**SiGeO4 (I4_1md): setting the transverse strain by varying the strain along [110] under uniaxial stress**

The aim is to find the strain along [110] under uniaxial stress that brings the transverse strain of SiGeO4 (I4_1md) to 0.16 %, with a tolerance of 0.03 %. Runs were done with PBEsol in VASP 6.6.1. Only a fixed set of settings can be used for the runs, namely -1, -0.5, +0.5 and +1 %.

The initial run was done at +1 % and yields −0.31 %.

The value so far is too low. Since a crystal that is stretched in one direction usually shrinks across it, the next run uses −0.5 %, which gives 0.16 %.

The target of 0.16 % is thus met within tolerance, and the search stops here.